Among 12 crystals of two elements, the search is for a crystal with a density of 5.4 g/cm³, within 0.4 g/cm³, and the candidates are taken one by one and calculated with LDA using VASP. Already known for each candidate is the mean atomic mass, which the following table lists.

| candidate | mean atomic mass (u) |
|---|---|
| SiO2 (I-42d) | 20.0 |
| PbSe (CsCl type) | 143.1 |
| TaS2 (CdI2 type) | 81.7 |
| AlPt (CsCl type) | 111.0 |
| MgI2 (fluorite) | 92.7 |
| BiCl (R-3m) | 122.2 |
| Be3N2 (P6_3/mmc) | 11.0 |
| NaAu2 (R-3m) | 139.0 |
| NaCa3 (Fm-3m) | 35.8 |
| PbS (Cmcm) | 119.6 |
| CoSi2 (fluorite) | 38.4 |
| ZnRe (P4/mmm) | 125.8 |

Among crystals of two elements, a higher mean atomic mass has mostly gone together with a higher density in earlier results, which provides a guide for the search.

The first crystal calculated is NaCa3, which gives 1.6 g/cm³. With the value too low, the next choice is TaS2, which has a higher mean atomic mass of 81.7 u and gives 7.6 g/cm³. The result lies above the target, so the next candidate should have a lower mean atomic mass. This is CoSi2, whose mean atomic mass is 38.4 u, and it yields 5.2 g/cm³. This is accordingly the crystal that the search set out to find.